Runs with PBEsol in VASP 6.6.1 were used to locate the pressure at which the density of LiMn3Fe2O8 (R3m) equals 5.328 g/cm³ to within 0.008 g/cm³. We can run the calculations at 0, 1.5, 3 and 6 GPa and at no other setting.

The first run, at 1.5 GPa, gives 5.212 g/cm³.

So far the value is too low. The next setting follows from the fact that pressure raises the density, which points to 3 GPa. Its result is 5.251 g/cm³.

Linearly, the last two runs point to about 6.0 GPa. The nearest setting is 6 GPa, and the calculation there gives 5.328 g/cm³.

That result is within the tolerance of the target, which ends the search.